We search 11 crystals of the CdI2 type for one with a maximum zone-centre phonon frequency without LO shift of 183.01 cm⁻¹, within 20.00 cm⁻¹. Each candidate is calculated in turn with PBE in CP2K 2026.2. Here are the volumes per atom of the candidates, from calculations done before.

| candidate | volume per atom (Å³) |
|---|---|
| Ta2C | 13.844 |
| LiAu2 | 16.451 |
| Al2Co | 13.569 |
| W2Mo | 15.942 |
| PdTe2 | 26.007 |
| IrTe2 | 26.074 |
| V2C | 10.893 |
| Cr2C | 9.828 |
| Ti2O | 12.357 |
| Nb2C | 14.136 |
| BaSi2 | 25.682 |

Earlier work on crystals of the CdI2 type shows that their maximum zone-centre phonon frequencies without LO shift mostly fall as their volumes per atom grow, so the volume per atom of a candidate is a fair guide to its maximum zone-centre phonon frequency without LO shift.

The search begins with Al2Co. Its calculated maximum zone-centre phonon frequency without LO shift is 341.89 cm⁻¹.

We need a lower value, so we choose LiAu2 with its larger volume per atom of 16.451 Å³. It gives 397.90 cm⁻¹.

The result for LiAu2 moved away from the target, against the rule of thumb. So the volume per atom is not all that counts. We continue the search. We need a lower value, so we choose BaSi2 with its larger volume per atom of 25.682 Å³. It gives 387.06 cm⁻¹.

The result is above the target. Next is IrTe2, with a larger volume per atom of 26.074 Å³, which gives 164.07 cm⁻¹.

This is the crystal we were after, which ends the search after four runs.